## Screening crystals of three elements for a given bulk modulus

Among 12 crystals of three elements, I looked for one with a bulk modulus of 97.2 GPa (within 6.0 GPa), calculating candidates one by one with CHGNet 0.3.0 in the chgnet package. Listed here is the mean nearest-neighbour distance of each candidate, as obtained in earlier calculations.

```
candidate         structure  mean nearest-neighbour distance (Å)
CrWO6                 Fm-3m                               1.8331
Mg5CoO6                P3m1                               1.9985
ZnCd3Te4              P-43m                               2.7597
TiTaO4                I-4m2                               1.9962
LiInTe2               I-42d                               2.7810
Cd5CoO6                P3m1                               2.1622
MgTiO3                 Imma                               1.9796
Mg3ZnO4               Pm-3m                               2.1382
W3MoO12               Im-3m                               1.9277
PbZrO3     cubic perovskite                               2.2799
MnIn2F4              I4/mmm                               2.2094
Hf2CN                P4/mmm                               2.2882
```

Earlier results for crystals of three elements show that those with a larger mean nearest-neighbour distance mostly have a lower bulk modulus, and this is used to guide the choice of candidates.

Starting with TiTaO4, the result is 112.9 GPa. The value is too high. Moving to a larger mean nearest-neighbour distance, the next candidate was Mg5CoO6, with 1.9985 Å, and it gave 100.0 GPa. The result agrees with 97.2 GPa, which identifies this crystal as the one sought.